How to pick, from crystals of four elements, a crystal with a chosen band gap

Using TASK in GPAW, we calculate the band gap of one candidate at a time, looking among 12 crystals of four elements for one that gives 2.609 eV within 0.200 eV. The structures used here were relaxed beforehand with r2SCAN, another method. Each candidate's mean atomic mass is known in advance and appears in the table.

| candidate | mean atomic mass (u) |
|---|---|
| GaAuSiSe4 (I-4) | 87.2 |
| LaYAl2O6 (R32) | 37.8 |
| Ca2ScTaO6 (Fm-3m) | 40.2 |
| Be2GeSnAs4 (I-4) | 63.6 |
| SrCaHf2O6 (Imm2) | 58.1 |
| TiSnPb2O6 (P4/mmm) | 67.7 |
| Sc2GeTe2Se2 (I-4m2) | 82.2 |
| Al2GaInSb4 (P-4m2) | 90.7 |
| ZrTiPb2O6 (I4mm) | 64.9 |
| Cs2NaYBr6 (Fm-3m) | 85.7 |
| LaLuMgO4 (I4mm) | 57.5 |
| Mg2HfGeO6 (R3) | 39.6 |

A useful pattern from earlier results: among crystals of four elements, a higher mean atomic mass mostly comes with a smaller band gap. We will use this as a guide. To begin, we take SrCaHf2O6, which gives 5.578 eV. Too high. The next candidate should have a higher mean atomic mass, so we take GaAuSiSe4, at 87.2 u, and get 2.072 eV. From a linear estimate through the last two points, the target lay near a mean atomic mass of 82.7 u. The nearest candidate left was Sc2GeTe2Se2, with 82.2 u. Its result was 0.930 eV. The rule of thumb did not hold for Sc2GeTe2Se2, whose result moved away from the target. Other things besides the mean atomic mass play a role, so the search goes on. Since the value falls short, we look for a lower mean atomic mass. ZrTiPb2O6 has 64.9 u, and its result is 3.126 eV. A linear estimate from the last two results suggests a mean atomic mass of about 69.0 u. Among the crystals still left, TiSnPb2O6 is nearest, at 67.7 u. Its result is 2.628 eV. This lies within the tolerance, so the search ends with this crystal.